**Matching a required longitudinal speed of sound within a set of crystals that contain arsenic**

From 10 crystals that contain arsenic, a crystal is to be identified whose longitudinal speed of sound is 3.968 km/s, within 0.090 km/s. The longitudinal speed of sound is obtained one candidate at a time from PBE calculations in VASP 6.6.1. For each candidate, the already known mean atomic mass is listed below.

| candidate | mean atomic mass (u) |
|---|---|
| GaAs (R-3m) | 72.3 |
| Al3AsP2 (P3m1) | 36.3 |
| Al5As2PN2 (R3m) | 34.4 |
| In6Sb2AsP3 (P31m) | 91.7 |
| Al5GaAs5P (Pmm2) | 50.9 |
| LaAsO4 (I4_1/amd) | 46.3 |
| AlSnAsSe (P4/mmm) | 74.9 |
| In4Sb2AsP (Pm) | 101.1 |
| GaAs (rock salt) | 72.3 |
| Ga4Sb3As (P-43m) | 89.9 |

The choice is guided by earlier results for crystals that contain arsenic: where the mean atomic mass is higher, the longitudinal speed of sound mostly takes a smaller value. The first candidate is LaAsO4, whose longitudinal speed of sound comes out as 5.509 km/s. To lower the result, the search moves to a higher mean atomic mass: AlSnAsSe, with 74.9 u, gives 4.523 km/s. A straight line through the last two results puts the target at a mean atomic mass of about 91.0 u. Of the crystals left, In6Sb2AsP3 comes nearest, with 91.7 u. It gives 3.963 km/s. The search is thus complete: this crystal meets the requirement within the tolerance.